Runs with MACE-MPA-0 in MACE were carried out on Ta2VC3 (Immm) to find the biaxial strain in the (001) plane that gives a volume per atom of 10.243 Å³, within 0.030 Å³. Only the settings -2.4, -1.2, 0, +1.2 and +2.4 % are available for the runs.

A first run was made at 0 %, giving 10.564 Å³.
The value obtained so far is too high. Since stretching a crystal usually gives it more volume, the next run is made with −2.4 %, which gives 10.260 Å³.
This agrees with the target of 10.243 Å³ within the tolerance. The search is therefore completed, after two runs.